## Selecting from crystals of space group Pm by effective electron mass

The task: find which of 13 crystals of space group Pm reaches an effective electron mass of 0.36 mₑ, within 0.02 mₑ, calculating one candidate at a time with PBE in CP2K.

Known values of minimum direct gap from earlier calculations:

| candidate | minimum direct gap (eV) |
|---|---|
| Si11Ge5 | 0.589 |
| Y3Sc2In3N8 | 1.380 |
| Mg3Zn4CdSe8 | 1.386 |
| ZrSi2Ge3N8 | 2.202 |
| ZrTi3O8 | 3.038 |
| ScAl3O6 | 3.222 |
| Cd4SeS3 | 0.833 |
| YAlGa2N4 | 2.059 |
| Mg3Zn4CdTe8 | 1.205 |
| GeSn2N4 | 0.321 |
| Zn2CdSnO4 | 1.742 |
| Mg3Zn4CdS8 | 2.174 |
| ScGa3In4N8 | 0.437 |

Earlier results for crystals of space group Pm show that those with a larger minimum direct gap mostly have a larger effective electron mass. This guides the choice.

The first result, for ZrTi3O8, is 1.65 mₑ. This is more than the target, which points toward a smaller minimum direct gap. GeSn2N4, with 0.321 eV, gives 0.14 mₑ. The last two results, joined by a straight line, suggest a minimum direct gap of about 0.717 eV. Among the rest, Cd4SeS3 (0.833 eV) is nearest. It gives 0.10 mₑ. Moving to Cd4SeS3 took the result away from the target, so the minimum direct gap is only a rough guide. The search goes on. Since the value is too low, we try Mg3Zn4CdSe8, which has a larger minimum direct gap (1.386 eV). It gives 0.12 mₑ. Too low. Moving to a larger minimum direct gap, the next candidate is YAlGa2N4 (2.059 eV), which yields 0.22 mₑ. The value is too low, so ZrSi2Ge3N8 is tried next for its larger minimum direct gap of 2.202 eV. It gives 0.36 mₑ. This crystal is the one looked for, found after six runs.